**Tuning MoSeS (P-3m1) to a wanted in-plane stress by varying the biaxial strain in the (0001) plane**

To find the biaxial strain in the (0001) plane that brings the in-plane stress of MoSeS (P-3m1) to -1.9 GPa (within 0.4 GPa), I ran a series of rev-vdW-DF2 calculations with VASP. You can't pick an arbitrary value here. Runs are possible only at -1.6, -0.8, +0.8 and +1.6 %.

Starting at +0.8 %, the run gives 1.9 GPa. At this point the result is too high. The physics helps here: more stretching needs more tensile stress. So -0.8 % is the sensible next step, and it returns -2.0 GPa. That is within the tolerance, so the search stops here. For exactly -1.9 GPa, interpolation between the runs gives about -0.759 %.